### Density of states near the Fermi level screening of crystals of space group P4/mmm

We search 11 crystals of space group P4/mmm for a density of states near the Fermi level of 1.2 states/eV per atom within 0.1 states/eV per atom, running PBE in CP2K 2026.2 on one candidate after another. These calculations use structures previously relaxed with PBEsol.

We have the mean atomic mass for all candidates in advance, as listed here.

```
candidate   mean atomic mass (u)
Mn2CoNi                     56.9
MnCo2Ni2W5                 120.9
MnAl2Ir                     75.3
Sr2ZrNbO6                   45.5
NiCu3                       62.3
Ti2NbAl5                    40.4
WSiGe                       94.9
CuIr                       127.9
HfTaMo2                    137.8
Sc2V2NiCu                   52.3
CoPtW6                     169.6
```

Among crystals of space group P4/mmm, those with a higher mean atomic mass mostly have a higher density of states near the Fermi level, according to earlier results. We use this to choose the next candidate.

First, Sr2ZrNbO6 yields 0.2 states/eV per atom. The result falls short of the target. We move to a higher mean atomic mass and take HfTaMo2 (137.8 u), which yields 1.1 states/eV per atom. That value meets the target, which identifies this crystal and ends the search.